Among 10 crystals of space group Pmm2, we look for one with a Fermi velocity of 3.603 ×10⁵ m/s, within 0.090 ×10⁵ m/s, calculating the Fermi velocity with PBEsol in VASP 6.6.1 for one candidate at a time. All structures were taken from an earlier relaxation with LDA.

The mean atomic mass of each candidate is already available, as the following table shows.

| candidate | mean atomic mass (u) |
|---|---|
| Ru2AsTe | 101.2 |
| Ru2AsS | 77.3 |
| Ru2SN | 62.1 |
| RbTiSeS | 61.1 |
| KTiSeS | 49.5 |
| Ru2PS | 66.3 |
| Ru2AsO | 73.3 |
| Ru2SbS | 89.0 |
| Ru2AsSe | 89.0 |
| CsTiSeS | 73.0 |

We are guided by earlier results for crystals of space group Pmm2, in which a higher mean atomic mass mostly came with a higher Fermi velocity.

We begin with Ru2SN, whose Fermi velocity comes out at 3.478 ×10⁵ m/s. Since the value is too low, the next candidate should have a higher mean atomic mass. We chose Ru2PS, with 66.3 u, and found 3.310 ×10⁵ m/s. Ru2PS does not follow the rule of thumb: its result lies further from the target, so the mean atomic mass is not the whole story. The search continues. Since the value is too low, the next candidate should have a higher mean atomic mass. We chose CsTiSeS, with 73.0 u, and found 1.374 ×10⁵ m/s. Contrary to the rule of thumb, CsTiSeS takes us further from the target. The mean atomic mass evidently does not decide everything, and the search goes on. Being below the target, this calls for a candidate with a higher mean atomic mass. Ru2AsTe, at 101.2 u, gives 3.697 ×10⁵ m/s. Being above the target, this calls for a candidate with a lower mean atomic mass. Ru2SbS, at 89.0 u, gives 3.609 ×10⁵ m/s. That result lies within the tolerance, which makes this crystal the one sought. The search took five runs in total.